**Searching crystals that contain oxygen for a target minimum direct gap**

The target is a minimum direct gap of 0.5 eV, with a tolerance of 0.1 eV, among 13 crystals that contain oxygen. Each candidate is calculated in turn with PBE+D3(BJ) in CP2K 2026.2. These calculations start from structures that had already been relaxed with PBE. Already available for all candidates is the mean atomic mass, given in this table.

| candidate | mean atomic mass (u) |
|---|---|
| MgZn2O3 (P3m1) | 34 |
| BaMgC2O6 (R-3m) | 28 |
| SiGe3O8 (P2/m) | 31 |
| MgZn4O5 (R3m) | 37 |
| Na7AgO4 (R-3m) | 28 |
| Mg2As2O7 (C2/m) | 28 |
| AlGaCu2O4 (C2/m) | 36 |
| LiGe2BiO6 (P4/mmm) | 46 |
| GaInCdO4 (R3m) | 52 |
| InGaZnO4 (R3m) | 45 |
| Ba2MgB6O12 (R-3) | 26 |
| KBrO3 (R3m) | 33 |
| Mg6ZnO7 (R-3m) | 23 |

Within crystals that contain oxygen, earlier results point to a smaller minimum direct gap for those with a higher mean atomic mass, in most cases. This serves as a guide in the search. The first candidate is MgZn2O3, and its minimum direct gap comes out as 1.1 eV. That is too high, so a crystal with a higher mean atomic mass comes next: MgZn4O5, with 37 u. It gives 0.9 eV. The last two results, joined by a straight line, point to a mean atomic mass near 43 u. Next is InGaZnO4, whose mean atomic mass of 45 u is the closest remaining. The result is 1.1 eV. The result for InGaZnO4 moved away from the target, against the rule of thumb, so mean atomic mass is not all that counts. The search goes on. With the result too high, LiGe2BiO6 follows, having a higher mean atomic mass of 46 u. It gives 1.4 eV. Contrary to the rule of thumb, LiGe2BiO6 took the value further from the target. Clearly mean atomic mass does not decide everything, and the search continues. Since the value is above the target, a candidate with a higher mean atomic mass is chosen: GaInCdO4, at 52 u. Its result is 0.6 eV. The search ends here, since this crystal meets the target of 0.5 eV.